**Selecting from crystals that contain caesium by minimum direct gap**

Which of 14 crystals that contain caesium has a minimum direct gap within 0.200 eV of 2.738 eV? Candidates are calculated one by one with GLLB-SC in GPAW. Geometries come from a prior relaxation with r2SCAN. For each candidate, the mean atomic mass is available in advance:

| candidate | structure | mean atomic mass (u) |
|---|---|---|
| CsMgCl3 | P6_3/mmc | 52.71 |
| CsTlF3 | Fm-3m | 78.86 |
| Cs2SrV4O12 | P4/mmm | 39.43 |
| Cs2KScI6 | Fm-3m | 111.13 |
| Cs2Te3 | Cmc2_1 | 129.72 |
| CsTaS3 | P6_3mc | 82.01 |
| CsMgI3 | P6_3/mmc | 107.58 |
| Cs2PtI6 | Fm-3m | 135.81 |
| CsO | Immm | 74.45 |
| Cs2PtC2 | P-3m1 | 96.98 |
| Cs2TeI6 | Fm-3m | 128.31 |
| CsKMgSe2 | P-4m2 | 70.85 |
| Cs2Se3 | Cmc2_1 | 100.55 |
| Cs2PtCl6 | Fm-3m | 74.84 |

The candidates are crystals that contain caesium. For such crystals that contain caesium, earlier results link a higher mean atomic mass with a smaller minimum direct gap in most cases. The choice relies on this link.

For the first candidate, Cs2PtI6, the minimum direct gap comes out as 1.161 eV. Below target. Next is Cs2KScI6, chosen for its lower mean atomic mass (111.13 u), with the result 4.300 eV. On a linear estimate, the target corresponds to a mean atomic mass of about 123.41 u. Among the candidates not yet tried, Cs2TeI6 is closest with 128.31 u. Its result is 2.679 eV. This is within the tolerance. The search ends after three runs with this crystal.